## Searching among crystals that contain strontium for a prescribed band gap

The question here is which of 12 crystals that contain strontium has a band gap of 3.0 eV, within 0.1 eV. The band gap is calculated with r2SCAN+D3(BJ) in VASP, for one candidate at a time.

For each of the candidates, the formation energy has been determined in previous calculations. The values are as follows.

| candidate | formation energy (eV/atom) |
|---|---|
| K2SrH2Br2 (P4/mmm) | -1.3573 |
| SrAu5 (P6/mmm) | -0.4664 |
| SrPbBr4 (P4/nmm) | -1.7619 |
| Sr2AuP (Heusler) | -1.0546 |
| SrPbH4 (P4/nmm) | -0.2032 |
| SrSnBr4 (P4/nmm) | -1.6814 |
| SrCaBr4 (P4/nmm) | -2.3203 |
| SrGe2 (CdI2 type) | -0.5946 |
| KSrIn3P4 (P-43m) | -0.1956 |
| Sr2N (R-3m) | -0.7518 |
| Sr2Si (antifluorite) | -0.4667 |
| SrPbF4 (P4/nmm) | -3.3352 |

Earlier results for crystals that contain strontium show that those with a higher formation energy mostly have a smaller band gap. This guides the choice among the candidates.

For the first candidate, SrCaBr4, the band gap is found to be 3.7 eV. Being too high, this points towards a higher formation energy. The candidate SrPbBr4, with a formation energy of -1.7619 eV/atom, gives 3.0 eV. With this value inside the tolerance, the crystal in question has been found.